The aim is to find, among 12 crystals that contain indium, one with an effective electron mass of 0.296 mₑ, within 0.010 mₑ. We calculate the effective electron mass for one candidate at a time with SCAN in VASP 6.6.1. For the structures, we relied on a prior relaxation with PBE.

The band gap of every candidate is already known from earlier calculations:

| candidate | structure | band gap (eV) |
|---|---|---|
| In4AsP3 | Cm | 0.44 |
| Y3Sc2Al6InN12 | P31m | 2.39 |
| Sc4GaIn2N7 | Imm2 | 1.51 |
| ScInO3 | R3c | 3.16 |
| Al2In2CdHgO8 | Pm | 0.82 |
| Al5GaIn6As2P10 | P1 | 1.46 |
| ScGa3In2N6 | Cm | 1.26 |
| ScInN2 | P4/mmm | 0.73 |
| AlInS3 | R3c | 1.96 |
| Sc2AlIn2N5 | I4mm | 0.59 |
| In2SiGeO7 | Cm | 2.74 |
| AlInN2O8 | C2 | 3.69 |

Earlier results for crystals that contain indium show that those with a larger band gap mostly have a larger effective electron mass. This helps decide which candidate to try next. We start with Al5GaIn6As2P10, which gives 0.135 mₑ. The result is below the target, so the next candidate should have a larger band gap. Y3Sc2Al6InN12, with 2.39 eV, comes out at 0.287 mₑ. That fits, so the search stops with this crystal.